Our aim is a crystal with an effective hole mass of 0.93 mₑ, within 0.04 mₑ, among 8 crystals of four elements. We calculate candidates one after the other with PBEsol in the unnamed code.

The following table collects the minimum direct gap of the candidates from earlier calculations.

```
candidate             minimum direct gap (eV)
Be4CdSe2S3 (R3m)                         2.09
BaCaZr2O6 (I-42m)                        3.74
Sc4AlInN6 (C2/m)                         1.61
AlGaSbP (Pm)                             0.44
Mg2Zn4Te3S3 (Cm)                         0.68
YSc2AlN4 (Cm)                            1.25
Na2TlAgO2 (I4mm)                         1.16
AlInCd2O5 (P6_3/mmc)                     0.50
```

The search relies on earlier results for crystals of four elements, in which a larger minimum direct gap mostly comes with a larger effective hole mass.

First we calculate AlGaSbP and obtain 0.29 mₑ. To bring the value up, we take Na2TlAgO2, a crystal with a larger minimum direct gap of 1.16 eV. The result is 0.58 mₑ. A linear estimate from the last two results suggests a minimum direct gap of roughly 2.03 eV. The closest remaining candidate is Be4CdSe2S3, with 2.09 eV, whose calculation yielded 0.65 mₑ. We are below the target and move to a larger minimum direct gap: BaCaZr2O6, at 3.74 eV, yields 1.28 mₑ. After four runs, the search stops here. The results point to a minimum direct gap between 2.09 eV and 3.74 eV for the wanted crystal, yet no untried candidate lies in that interval. The nearest value comes from Be4CdSe2S3, with 0.65 mₑ.